This entry tracks the search for the strain along [100] under uniaxial stress that brings the maximum zone-centre phonon frequency without LO shift of OsP2 (Pnnm) to 532.67 cm⁻¹, within 0.60 cm⁻¹, using PBEsol calculations in the unnamed code. We only have calculations at -2, -1, 0, +1 and +2 %, so those are the settings to choose from.

We start at 0 %, which gives 536.87 cm⁻¹. Too high so far. To see which way the value moves, we add a run at −1 %, which gives 539.59 cm⁻¹. A straight line through the last two runs reaches the target at about +1.5 %. The nearest available setting is +2 %, which gives 530.85 cm⁻¹. Drawing a straight line through the last two results puts the target near +1.4 %. The nearest setting we can use is +1 %, with a result of 533.95 cm⁻¹. This search has no setting that works. The target of 532.67 cm⁻¹ sits between the results for +1 % and +2 %, which are next to each other among the available settings, and neither is close enough. Of the two, +1 % comes nearest with 533.95 cm⁻¹. A linear interpolation gives about +1.4 % for the target.